The task: find the share of As replaced by P at which Al2SbAs (R3m) has a lattice parameter c of 7.264 Å, give or take 0.008 Å. Each trial is a PET-OMat-S calculation run in UPET. For this exercise, a calculation can be done at 0, 33.3, 66.7 and 100 %, but not in between or beyond these values.

Run one is at 0 % and yields 7.335 Å. We began at one end of the range and got a value above the target. The search can only continue in one direction now. Trying 66.7 % gives 7.248 Å.

With the target between the values at 0 % and 66.7 %, we choose 33.3 % next. This gives 7.290 Å. Neither 33.3 % nor 66.7 % gives a result within the tolerance, although the target of 7.264 Å lies between them and they are neighbouring settings. The nearer one is 66.7 %, at 7.248 Å. If we join the two results with a straight line, the target is reached at about 54 %.

The table below lists every run described above, in the order in which it was made.

\begin{tabular}{lr}
\hline
share replaced (\%) & c (Å) \\
\hline
0 & 7.335 \\
66.7 & 7.248 \\
33.3 & 7.290 \\
\hline
\end{tabular}